To locate the pressure that brings the lattice parameter c of Mg (hcp) to 5.03 Å (tolerance 0.01 Å), we carried out a series of PET-OMAD-S calculations with UPET 0.3.1. Calculations are available only at the following settings: 0, 2, 4, 6 and 8 GPa.

At 6 GPa, the calculation gives 4.93 Å. Because pressure usually shortens the lattice parameters, a value that is too low indicates on which side the target lies. The next run was therefore made at 4 GPa and yielded 4.99 Å.

From a linear estimate based on the last two runs, the target should be reached near 2.7 GPa. The run at 2 GPa, the nearest available setting, gives 5.06 Å. Between the neighbouring settings 2 GPa and 4 GPa, the computed values enclose the target of 5.03 Å, yet both lie outside the tolerance. The best available result is therefore that of 2 GPa, 5.06 Å. On linear interpolation, the target would be reached at approximately 2.9 GPa.